Problem: find the strain along [010] under uniaxial stress for which the transverse strain of In5AsP4 (Imm2) is -0.518 %, within 0.070 %. Method: calculations with SevenNet-l3i5, carried out in SevenNet. Keep in mind that the crystal can be computed at -3, -1.5, +1.5 and +3 % only.

We start at -1.5 %. The result is 0.389 %. The value so far is too high. Since a crystal that is stretched in one direction usually shrinks across it, the next setting to try is +1.5 %, which gives -0.384 %. The direction was right, the step too short. A run at +3 %, further in the same direction, gives -0.757 %. The settings +1.5 % and +3 % are neighbours, and the target of -0.518 % lies between their results, but neither result is within the tolerance. The closer of the two is +1.5 %, with -0.384 %. A straight line between the two results reaches the target at about +2.0 %.